You wanted to know which of the 14 crystals that contain cadmium has a mean nearest-neighbour distance of 2.9818 Å, within 0.0400 Å. Since the mean nearest-neighbour distance has to be calculated for one candidate at a time, I ran them one after another with PBE in VASP. The mean atomic mass, which did not need calculating, is given for each candidate in the table below.

```
candidate    structure  mean atomic mass (u)
Cd2BiCl           R-3m                 117.3
Cd4Hg2Se5S        P3m1                 106.5
CdSi2SnO7           C2                  36.3
Cd4Se3S          Pm-3m                  89.8
CdS                R3m                  72.2
Be3Cd3Se2S4       P3m1                  54.2
GaCdS2Cl          P2/m                  56.3
CdW6PbSe6          P-6                 135.5
MgZn6CdO8           Pm                  41.1
Mn3CdTe4           R3m                  98.5
Cd2SnO4           Pbam                  58.2
CdSn2Se3         P-3m1                  97.8
Zn3CdTeSe2S       Pmm2                  78.3
InCd              R-3m                 113.6
```

The choice was guided by earlier results for crystals that contain cadmium, where those with a higher mean atomic mass mostly also have a larger mean nearest-neighbour distance.

To begin with I took MgZn6CdO8, which gave 2.0110 Å. To bring the value up, the next candidate needed a higher mean atomic mass, so I took InCd (113.6 u), which gave 3.2513 Å. The last two results, joined by a straight line, point to a mean atomic mass of about 97.8 u. Among the remaining crystals CdSn2Se3 is closest, with 97.8 u, and it gave 2.9608 Å. That makes this crystal the one being looked for, and the search stops here.